To find the biaxial strain in the (0001) plane that brings the volume per atom of AlGa5N6 (R3) to 11.272 Å³, within a tolerance of 0.020 Å³, a sequence of PET-OMat-S calculations was run with UPET. Calculations are available only at -2.4, -1.6, -0.8 and 0 %, so the answer has to be drawn from these settings.

The opening run is made at 0 % and returns 11.562 Å³.

The result so far was too high, and since stretching a crystal usually gives it more volume, the next run used −0.8 %, which gave 11.412 Å³.

A linear estimate based on the two latest runs gives roughly −1.55 %, and the calculation at the closest available setting, −1.6 %, returns 11.265 Å³.

As this result falls within the tolerance around the target of 11.272 Å³, the search stopped at this point.